The goal is to find, among 11 crystals of four elements, one with a band gap of 3.817 eV ± 0.200 eV. Each candidate is calculated with HSE06 in the unnamed code. The table lists the mean nearest-neighbour distance of each candidate, taken from earlier calculations.

\begin{tabular}{lrr}
\hline
candidate & structure & mean nearest-neighbour distance (Å) \\
\hline
Mg2ZnCdO4 & P3m1 & 1.993 \\
Si6GeSn5N16 & P1 & 1.789 \\
K2TaNbO6 & R3m & 2.077 \\
Ba2HfTiO6 & P4/mmm & 2.168 \\
Ba3ZnP2O & P4/mmm & 2.486 \\
NaLiCO3 & P6\_3/mmc & 1.659 \\
TaNbH2O6 & R3 & 1.545 \\
ZnBeTeSe & Ima2 & 2.373 \\
Ba2TiSnO6 & Fm-3m & 2.162 \\
Zn2Sn2Sb3P & C2 & 2.538 \\
TiNbAl12W2 & Pmmm & 2.680 \\
\hline
\end{tabular}

Earlier results for crystals of four elements show that those with a larger mean nearest-neighbour distance mostly have a smaller band gap. This guides the choice of the next candidate.

The first candidate is Ba3ZnP2O, with a band gap of 1.205 eV. The result is below the target. We move to a smaller mean nearest-neighbour distance and try Si6GeSn5N16 (1.789 Å), which gives 3.186 eV. A linear estimate from the last two results points to a mean nearest-neighbour distance near 1.567 Å. The closest remaining candidate is TaNbH2O6, at 1.545 Å, with a result of 3.868 eV. This is the crystal the search was looking for.